# Biaxial strain in the (001) plane as a route to a target volume per atom in Si4Ge5Sn (I-4m2)

The question here is the biaxial strain in the (001) plane at which Si4Ge5Sn (I-4m2) attains a volume per atom of 23.4 Å³, within 0.1 Å³, and it is answered by calculations with PBE in the unnamed code. Runs could be performed at -3.6, -2.4, -1.2 and 0 % and at no other settings.

A first calculation at −1.2 % gives 23.0 Å³. Here the value was too low, and stretching a crystal usually gives it more volume. The next setting chosen on that basis was 0 %, giving 23.4 Å³. This meets the target: at 0 % the value is 23.4 Å³, after two runs in all.